This search identifies, among 14 films that contain carbon, a crystal whose electron affinity equals 2.4 eV within 0.1 eV, calculating one candidate at a time (PBEsol, VASP 6.6.1). Earlier calculations give the band gap of each candidate:

```
candidate,crystal structure,film,band gap (eV)
VInC2(11-20),R3m,10.2 Å,0.3
BC2N(110),P222_1,7.7 Å,0.6
SiC(10-10),P6_3mc,"8.0 Å, H-capped",2.6
CsCSN(100),Pnma,11.9 Å,4.3
Li4PC2N3(110),Amm2,4.0 Å,3.4
LaCN2Cl(010),P2_1/m,6.0 Å,2.9
Zr4As4C(100),I4/mmm,9.3 Å,0.3
PbCO3(010),Pnma,7.7 Å,3.6
Rb2CO3(10-11),P6_3/mcm,6.1 Å,2.5
HfC(110),zinc blende,10.6 Å,0.2
Al4C3(11-20),R-3m,5.0 Å,0.2
Ge7C(11-20),P3m1,3.8 Å,0.4
B2CS(11-20),R3m,8.7 Å,0.5
CdSiTeC(11-20),P3m1,3.9 Å,1.4
```

Earlier results for films that contain carbon show that a larger band gap mostly goes with a smaller electron affinity, which guides the choice.

The first candidate, Al4C3(11-20), gives 4.5 eV. The value is too high. SiC(10-10), with a larger band gap (2.6 eV), gives 2.4 eV. This crystal is the one sought, and the search ends.